Here's a search for the pressure at which BaTiO3 (R3m) has a lattice parameter c of 6.775 Å (tolerance 0.020 Å). All runs are vdW-DF-cx, done in SIESTA 5.4.2. We can only run at 0, 4, 8 and 16 GPa, which means the closest match among those is the best we can report.

Starting at 4 GPa, the result is 6.879 Å.

As the value is too high and pressure usually shortens the lattice parameters, the search shifts to 8 GPa. That run gave 6.819 Å.

Right direction, not enough distance. Going further to 16 GPa gives 6.739 Å.

The target of 6.775 Å falls between the results for 8 GPa and 16 GPa, two neighbouring settings, yet neither one is close enough. 16 GPa comes nearest at 6.739 Å. Interpolating linearly between them puts the target at roughly 12.4 GPa.